The aim is to determine the biaxial strain in its plane for which GaTe (single layer) attains an electron affinity of 3.906 eV, within a tolerance of 0.020 eV. The calculations are carried out in CP2K 2026.2 with PBE. Calculations are available only at the following settings: -2.4, -1.2, 0, +1.2 and +2.4 %.

At 0 %, the initial calculation yields 3.846 eV. The result lies below the target. To establish the direction of the trend, a second run is performed at -1.2 %, with the result 3.802 eV. A linear estimate based on the last two results places the target near +1.6 %. The closest setting that can be used is +1.2 %, and it yields 3.911 eV. The deviation from the target is within the tolerance, and the search stops here.